This search goes through 12 crystals of space group P2_1/c to find one with a minimum direct gap of 0.938 eV within 0.100 eV. Candidates are calculated one by one using r2SCAN in VASP.

Earlier calculations give the mean nearest-neighbour distance for each of the candidates, as listed below.

```
candidate  mean nearest-neighbour distance (Å)
MnHO2                                    1.372
CuBO2                                    1.489
ZrO2                                     2.089
AuTeI                                    2.668
ZrSe2                                    2.671
ZrS2                                     2.547
Sb2O5                                    1.942
NaHSeO4                                  1.555
GeTe2O6                                  1.884
RbBSe3                                   2.354
RuP4                                     2.210
NaHSO4                                   1.449
```

Within crystals of space group P2_1/c, earlier results link the two properties. Crystals with a larger mean nearest-neighbour distance mostly have a smaller minimum direct gap, and we pick the next candidate with this in mind.

The first candidate is ZrO2, and its minimum direct gap comes out as 4.178 eV. Since the result is too high, the next candidate should have a larger mean nearest-neighbour distance. We take ZrSe2 (2.671 Å) and get 0.996 eV. We found it: ZrSe2 comes out at 0.996 eV, within tolerance, after two runs.